Problem: at which share of La replaced by Lu does the mean nearest-neighbour distance of La3YO6 (Pm) reach 2.33 Å, to within 0.01 Å? This is answered by calculations with PBEsol in the unnamed code. Restrict the search to 0, 33.3, 66.7 and 100 %, since these are the only settings at which runs can be carried out.

At 33.3 % the result is 2.25 Å. The value is below the target. With a single run the direction is unknown, so we try 66.7 %, which gives 2.22 Å. Since the last step went the wrong way, 0 %, on the opposite side, is tried next, giving 2.33 Å. The result agrees with the target of 2.33 Å within the tolerance, so no further runs are needed.